The question was which of 11 crystals of space group Pm reaches a mean nearest-neighbour distance of 2.507 Å within 0.009 Å, and we answered it by calculating one candidate at a time with PBE+D3(BJ) in VASP. Below, each candidate is shown with its known mean atomic mass.

<table>
<tr><th>candidate</th><th>mean atomic mass (u)</th></tr>
<tr><td>Nb2W2TeSe2S5</td><td>83.28</td></tr>
<tr><td>Zr4Te2Se5S</td><td>87.25</td></tr>
<tr><td>W3SnSe2S6</td><td>85.04</td></tr>
<tr><td>Ga3InSe4</td><td>79.98</td></tr>
<tr><td>ZrTiS6</td><td>41.43</td></tr>
<tr><td>Hf4Te2Se5S</td><td>116.34</td></tr>
<tr><td>ZrPtTe2Se2</td><td>116.57</td></tr>
<tr><td>HfTiAs2Br2</td><td>89.33</td></tr>
<tr><td>Sb2P2Te3Se3</td><td>92.52</td></tr>
<tr><td>Ti4Te2Se5S</td><td>72.80</td></tr>
<tr><td>Ti2W2Se7S</td><td>87.36</td></tr>
</table>

For crystals of space group Pm, earlier results show a larger mean nearest-neighbour distance mostly where the mean atomic mass is higher, so this trend guides the search.

For W3SnSe2S6, the first candidate, the mean nearest-neighbour distance is 2.449 Å.

Since the result is too low, we chose Sb2P2Te3Se3, whose mean atomic mass is higher at 92.52 u, and obtained 2.593 Å.

A linear estimate from the last two results points to a mean atomic mass of about 88.05 u. Among those left, Ti2W2Se7S (87.36 u) is closest, with a result of 2.508 Å.

This is within the tolerance, so the crystal sought has been found after three runs.